**Target formation energy search across crystals that contain tellurium**

This search covers 16 crystals that contain tellurium. The aim is a formation energy of -1.45 eV/atom, within 0.05 eV/atom, calculated with PET-MAD-S 1.6 in UPET, one crystal after another. The table below gives the mean atomic mass, known in advance, for each candidate.

| candidate | structure | mean atomic mass (u) |
|---|---|---|
| Hg6Te5Se | P-3m1 | 160 |
| Mg10TeSe8S | Cm | 52 |
| Au2Ge2Te5 | P-3m1 | 131 |
| Zn2Cd2TeSe2S | P3m1 | 84 |
| AlCuTe2 | R-3m | 86 |
| Mg4TeS3 | Cm | 40 |
| Bi4TeSe3 | R-3m | 150 |
| CsYZnTe3 | Cmcm | 112 |
| Cd5Hg3Te8 | Cm | 137 |
| Zn6Be4Te6SeS3 | Pm | 68 |
| Zn5HgTe5Se | P3m1 | 104 |
| Zn8Cd2TeSeS8 | Pm | 61 |
| Mg3TeSeS | Imm2 | 52 |
| Cd4TeSe2S | Cm | 96 |
| PbTe | zinc blende | 167 |
| Hg2TeSe | R3m | 152 |

For crystals that contain tellurium, earlier results link a higher mean atomic mass to a higher formation energy in most cases. That guides which candidate comes next. Starting candidate PbTe. Result: -0.26 eV/atom. The result lies above the target. Next is Zn6Be4Te6SeS3, whose mean atomic mass is lower (68 u), and it yields -0.67 eV/atom. Too high. We pick Mg4TeS3 with a lower mean atomic mass of 40 u and obtain -1.48 eV/atom. That settles it. This crystal is the one sought, found after three runs.